I looked for the pressure at which the mean nearest-neighbour distance of NbRu3O8 (Cmmm) comes to 1.965 Å, within 0.001 Å, using PET-OMat-S in UPET. The available settings for runs are 0, 2, 4 and 6 GPa, and no others.

I started at 2 GPa, which gives 1.971 Å. The value so far is too high. Since pressure usually brings the atoms closer together, the next run was 4 GPa, which gave 1.965 Å. This lies within the tolerance of the target, which ends the search.